Pressure needed for C (diamond) to reach a target maximum zone-centre phonon frequency without LO shift

The task was to find the pressure at which the maximum zone-centre phonon frequency without LO shift of C (diamond) reached 1315.59 cm⁻¹, within 0.90 cm⁻¹. This was determined with PBEsol calculations in ABINIT 10.8.3. Runs were restricted to 0, 2, 4 and 6 GPa.

A first calculation at 2 GPa returned 1310.14 cm⁻¹.

Too low. A further run at 0 GPa was made to establish the direction and returned 1304.36 cm⁻¹.

By linear estimate from the two latest runs, the target lay near 3.9 GPa. The next run used 4 GPa and gave 1315.85 cm⁻¹.

This satisfied the target value, 1315.59 cm⁻¹, within the tolerance. The search was stopped after three runs.

The runs described above are listed below in the order in which they were carried out.

```
pressure (GPa),"max. phonon at Γ, no LO shift (cm⁻¹)"
2,1310.14
0,1304.36
4,1315.85
```